Finding the pressure at which Ga2InBN4 (Cm) reaches a target effective hole mass

Here the pressure is varied until the effective hole mass of Ga2InBN4 (Cm) comes to 0.519 mₑ, allowing 0.005 mₑ either way. Each run is a PBEsol calculation in SIESTA. Only the following settings can be run: 0, 5, 10 and 20 GPa.

I started at 5 GPa, which gives 0.458 mₑ.
The value is below the target. With only one point the direction is unknown, so I tried 20 GPa next, which gives 0.521 mₑ.
This result is close enough to 0.519 mₑ, and the search ends after two runs.